This search looked for a crystal among 12 crystals that contain barium whose maximum zone-centre phonon frequency without LO shift was 1098.6 cm⁻¹ to within 30.0 cm⁻¹. Each candidate was calculated separately with PBEsol in VASP 6.6.1.

For each candidate, volume per atom was available from earlier calculations and is shown here.

| candidate | volume per atom (Å³) |
|---|---|
| BaSn2PbO6 (I4mm) | 13.982 |
| Ba2BiPO6 (Fm-3m) | 13.387 |
| BaCa2Sb2 (P-3m1) | 37.627 |
| BaHfN2O8 (P-3m1) | 13.159 |
| BaCaF4 (R-3m) | 16.460 |
| BaLiBi (P-6m2) | 32.601 |
| BaMgGa3 (I-4m2) | 22.999 |
| BaBe2N2 (I4/mcm) | 13.157 |
| Ba2SrO3 (Cmcm) | 18.783 |
| BaLa2ZrO6 (P2_1/c) | 16.779 |
| BaSi (Cmcm) | 30.461 |
| Ba2CaWO6 (Fm-3m) | 14.751 |

The choice was guided by earlier results for crystals that contain barium: in most of them, a larger volume per atom came with a lower maximum zone-centre phonon frequency without LO shift.

For the first candidate, BaCaF4, the calculated maximum zone-centre phonon frequency without LO shift was 326.8 cm⁻¹. Since the last result fell short of the target, BaHfN2O8 was tried next, as its volume per atom of 13.159 Å³ was smaller. It gave 1093.2 cm⁻¹. With a result within the tolerance around the target of 1098.6 cm⁻¹, this crystal was taken as the match after two runs.